**Matching a chosen volume per atom within a set of crystals that contain molybdenum**

Goal of this workflow: among 9 crystals that contain molybdenum, find one whose volume per atom is within 0.200 Å³ of 12.902 Å³. The candidates are calculated one at a time in MACE 0.3.16 at the MACE-MPA-0 level. For every candidate the mean atomic mass is known in advance, as shown here.

| candidate | structure | mean atomic mass (u) |
|---|---|---|
| MoAs | WC type | 85 |
| Nb2AlCo7Mo3 | R3m | 70 |
| TaCrMoC3 | P3m1 | 61 |
| Pt3Mo | I4/mmm | 170 |
| WMo2C3 | P-6m2 | 69 |
| TaMoN2 | P4/mmm | 76 |
| TiTaMoC3 | P3m1 | 60 |
| AlMo3 | R-3m | 79 |
| NbMo3 | P4/mmm | 95 |

For crystals that contain molybdenum, earlier calculations suggest that mean atomic mass and volume per atom tend to rise together. The choice of the next candidate follows this trend.

The first candidate is WMo2C3, and its volume per atom comes out at 10.263 Å³.

That is too low, so we move to a crystal with a higher mean atomic mass: NbMo3, at 95 u. It gives 16.310 Å³.

From the last two results, a linear estimate gives a mean atomic mass of about 80 u. AlMo3, at 79 u, is the closest remaining candidate, and the calculation gives 15.434 Å³.

The result is above the target. Next is Nb2AlCo7Mo3, whose mean atomic mass is lower at 70 u, and it comes out at 12.833 Å³.

Since the value is within the tolerance, this is the crystal the search was meant to find.